Here the task is to tune the share of Se replaced by Pd until the lattice parameter a of InSe (R3m) is 3.996 Å, within 0.003 Å. The runs are done with r2SCAN+rVV10 in the unnamed code. Keep in mind that runs exist for 0, 7.14, 12.5 and 25 % only.

At 0 %, the first calculation gives 4.019 Å. With 7.14 %, the next run gives 3.995 Å. This is the only direction left, because the first run used the last setting at one end of the range and its value was too high.

That meets the target of 3.996 Å within the tolerance, and the search ends. For exactly 3.996 Å, interpolating between the runs gives a setting of about 6.84 %.